# Finding the pressure that gives SiGe (zinc blende) a chosen lattice parameter a

The aim is to find the pressure at which SiGe (zinc blende) has a lattice parameter a of 5.54 Å, to within 0.01 Å. Each trial setting is calculated with Tersoff using LAMMPS. Runs are available at 0, 2, 4 and 6 GPa and at no other settings.

At 4 GPa, the starting point, the calculation yields 5.46 Å. The value obtained so far is too low. Since pressure usually shortens the lattice parameters, the next run uses 0 GPa, which gives 5.54 Å. With this result inside the tolerance, we stop after two runs.